# The biaxial strain in the (0001) plane at which Lu2YSc3O9 (P3m1) reaches a target strain normal to the plane

We determine the biaxial strain in the (0001) plane at which Lu2YSc3O9 (P3m1) has a strain normal to the plane of -1.7 %. The tolerance is 0.4 %. Calculations use PBEsol as implemented in VASP. Calculations are available only at -3, -1.5, +1.5 and +3 %.

Our first run uses +3 % and returns -3.5 %.

The current result is too low. It is known that a crystal that is stretched in a plane usually gets thinner across it. This points to +1.5 %, which yields -1.7 %.

This is within the tolerance, so no further run is needed.